For SiC (zinc blende), a band gap of 1.18 eV is wanted, within 0.01 eV. The shear strain between [110] and [001] that gives it is found from LDA calculations in SIESTA. Available settings: 0, +0.75, +1.5 and +2.25 %. No other settings can be run.

The starting point is 0 %. There, 1.31 eV is found. Too high a value was returned by the first run. That run had been made at an extreme setting. For this reason the remaining candidates all lie on one side, and +0.75 % is taken next. The result is 1.27 eV. A straight line through the last two runs reaches the target at about +2.44 %. The nearest available setting is +2.25 %. It gives 1.18 eV. This lies within the tolerance of the target. The search is finished after three runs.

The runs are collected in the table below. They are given in the order in which they were carried out.

| strain (%) | band gap (eV) |
|---|---|
| 0 | 1.31 |
| 0.75 | 1.27 |
| 2.25 | 1.18 |